The question addressed here is at which biaxial strain in the (001) plane the density of ZrHfO4 (Cmmm) reaches 7.09 g/cm³, within 0.01 g/cm³. It is answered by PBE calculations in VASP. Calculations can be carried out only at 0, +0.5, +1 and +1.5 %.

The search begins at +1 %, where the value is 7.07 g/cm³. The current value is too low. It is known that stretching a crystal usually lowers its density. The search therefore moves to +0.5 %, which yields 7.12 g/cm³. The available settings do not include one that reaches 7.09 g/cm³ within the tolerance. The results for the neighbouring settings +0.5 % and +1 % lie on either side of it, with +1 % the closer at 7.07 g/cm³. Linear interpolation between these results gives about +0.80 %.